This search went through 14 crystals of space group R3m to find one with a transverse speed of sound of 2.654 km/s, within 0.080 km/s, with the transverse speed of sound obtained for each candidate in turn from PET-MAD-S 1.6 calculations in UPET 0.3.1.

The mean atomic mass of each candidate was already known and is listed below.

| candidate | mean atomic mass (u) |
|---|---|
| AlGa4As3N2 | 56 |
| CdPbTeSe | 132 |
| SnPb3Te2Se2 | 144 |
| Al5As4P | 47 |
| MgCd4Te5 | 111 |
| VWCS | 70 |
| ZrSi3GeSnN8 | 34 |
| Cd5Te2Se2S | 101 |
| GaIn3SbP3 | 79 |
| In5SbAsP3 | 86 |
| TaSi4Ge4C | 60 |
| InBBiAs | 102 |
| Ga3In2N5 | 51 |
| WMoC | 97 |

Among crystals of space group R3m, earlier results indicated that the transverse speed of sound was mostly lower where the mean atomic mass was higher. The search was guided by this. First, ZrSi3GeSnN8 was calculated, giving a transverse speed of sound of 5.015 km/s. With the result too high, we chose MgCd4Te5, whose mean atomic mass of 111 u was higher. Its calculation gave 1.360 km/s. Drawing a straight line through the last two results gave a mean atomic mass of about 84 u for the target. We chose In5SbAsP3, whose mean atomic mass of 86 u was nearest among those left, and obtained 2.251 km/s. A straight line through the last two results put the target at a mean atomic mass of about 75 u. Of the candidates left, GaIn3SbP3 came nearest, at 79 u, and it gave 2.482 km/s. A linear estimate from the last two results placed the target near a mean atomic mass of 74 u. The closest remaining candidate was VWCS (70 u), which gave 2.754 km/s. The search was closed after five runs without a result. Judging by the computed values and the rule used to choose candidates, the wanted mean atomic mass lay between 70 u and 79 u. None of the untried candidates had a mean atomic mass in that interval. VWCS's value of 2.754 km/s was the closest one reached.